### Search over thickness of a film with (100) faces for a target density of states near the Fermi level of WO2 (rutile)

The thickness of a film with (100) faces giving a density of states near the Fermi level of 0.369 states/eV per atom ± 0.004 states/eV per atom for WO2 (rutile) is sought. Runs are made with LDA in SIESTA. Calculations can be carried out at 4.9, 7.4, 9.9 and 12.3 Å and at no other settings.

A first run at 9.9 Å gives 0.360 states/eV per atom. Below target. To learn the direction, 4.9 Å is tried next: 0.515 states/eV per atom. Since the target falls between the values at 4.9 Å and 9.9 Å, a run at 7.4 Å follows. Result: 0.369 states/eV per atom. This is within the tolerance, and the search ends.

All runs are collected below in the order performed.

```
thickness (Å)	DOS within 0.2 eV of the Fermi level (states/eV per atom)
9.9	0.360
4.9	0.515
7.4	0.369
```